The goal was to identify which of 13 oxygen-doped crystals that contain nitrogen has a change in volume per atom of 0.547 % to within 0.040 %. For this purpose, the change in volume per atom was calculated with MACE-MPA-0 in MACE, one candidate after another.

Values of the distance to the site's neighbours for all candidates are available from earlier calculations and are listed below.

| candidate | crystal structure | defect | mean distance to neighbours (Å) |
|---|---|---|---|
| Sc3GeN2 | P6_3/mmc | O-doped, cell of 36 atoms | 2.2793 |
| Li5NCl2 | R-3m | O-doped, cell of 32 atoms | 2.1052 |
| Zr5HfN6 | P2/m | O-doped, cell of 24 atoms | 2.3770 |
| Ti2N | P4_2/mnm | O-doped, cell of 24 atoms | 2.1009 |
| CaN2 | I4/mmm | O-doped, cell of 24 atoms | 1.5130 |
| ZrHfCN | R3m | O-doped, cell of 28 atoms | 2.3763 |
| TaNb3N4 | Cm | O-doped, cell of 24 atoms | 2.2632 |
| ZnAl6SiN8 | Pm | O-doped, cell of 32 atoms | 2.0361 |
| LaY4N5 | R-3m | O-doped, cell of 30 atoms | 2.5251 |
| Ti2InN3 | P-3m1 | O-doped, cell of 24 atoms | 2.2999 |
| Mg4HfN4 | P-43m | O-doped, cell of 36 atoms | 2.1672 |
| InN | Cmc2_1 | O-doped, −2.25% biaxial strain in the (11-20) plane, cell of 32 atoms | 2.2455 |
| AlGa4InN6 | P3m1 | O-doped, cell of 48 atoms | 2.0575 |

Earlier results for oxygen-doped crystals that contain nitrogen show that those with a larger distance to the site's neighbours mostly have a smaller change in volume per atom, and this trend guided the choice among the candidates.

1. The search started with O-doped Sc3GeN2, whose change in volume per atom comes out as -0.245 %.
2. The value falls short of the target, and we therefore selected O-doped ZnAl6SiN8, whose distance to the site's neighbours of 2.0361 Å is smaller. Its calculation gives 0.680 %.
3. A straight line through the last two results puts the target at a distance to the site's neighbours of about 2.0711 Å. Of those left, O-doped AlGa4InN6 comes nearest (2.0575 Å), and it gives 0.526 %.

Its value matches the target of 0.547 % within the tolerance, so this is the crystal that was sought.